**HfSiO4 (I4_1/amd): solving for the biaxial strain in the (110) plane at a given in-plane stress**

For HfSiO4 (I4_1/amd), which biaxial strain in the (110) plane brings the in-plane stress to −5.8 GPa, within 0.8 GPa? Each trial is an LDA calculation in VASP 6.6.1. The available settings are -2, -1, +1 and +2 %. There are no runs at any other setting.

First run, at −1 %: −3.6 GPa. We know that more stretching needs more tensile stress. With the current value too high, that points to −2 %, and the run there gives −7.4 GPa. No available setting hits −5.8 GPa within the tolerance. The two neighbours −2 % and −1 % bracket it, and of these −2 % is closer, at −7.4 GPa. Linear interpolation between them puts the target at about −1.6 %.